Let us find, among 9 sheets that contain manganese, one whose net spin moment per atom is 0.31 μB within 0.04 μB. We calculate the candidates one by one with PBEsol in VASP 6.6.1.

Here is the density of states near the Fermi level of each candidate, taken from earlier calculations.

```
candidate  DOS within 0.2 eV of the Fermi level (states/eV per atom)
MnBrO                                                           0.36
MnPTe3                                                          0.74
MnFeTe2                                                         0.62
VMn2SbSe5                                                       0.52
MnTe                                                            0.68
Mn2GeO2                                                         0.49
Mn2FeO6                                                         0.61
ZrMnPTe2                                                        0.51
MnS                                                             0.69
```

To choose the next candidate, we use a trend from earlier results for sheets that contain manganese: where the density of states near the Fermi level is higher, the net spin moment per atom is mostly smaller. First up is MnFeTe2, with a result of 0.95 μB. That's above the target. Next is MnPTe3, whose density of states near the Fermi level is higher at 0.74 states/eV per atom, and it gives 0.34 μB. That matches the target of 0.31 μB, so the search ends with this crystal.